BaVSe3 (P6_3/mmc): search over biaxial strain in the (0001) plane for a target maximum atomic spin moment

Aim of this series: the biaxial strain in the (0001) plane giving BaVSe3 (P6_3/mmc) a maximum atomic spin moment of 1.245 μB within 0.010 μB, found from runs with PBE in VASP 6.6.1. We could run the calculations at -3, -1.5, 0, +1.5 and +3 %, and at no other settings.

The first run, at +3 %, gave 1.075 μB. The result of the first run, made at an end of the range of settings, was too low. That left only the settings on one side. 0 % was tried next and gave 1.153 μB. Fitting a straight line to the last two runs gave about -3.5 %. The closest setting on hand, -3 %, was run next and gave 1.306 μB. The last two results, joined by a straight line, put the target near -1.8 %. The next run was at -1.5 %, the closest available, and gave 1.246 μB. The result lay within the tolerance, so the search stopped there.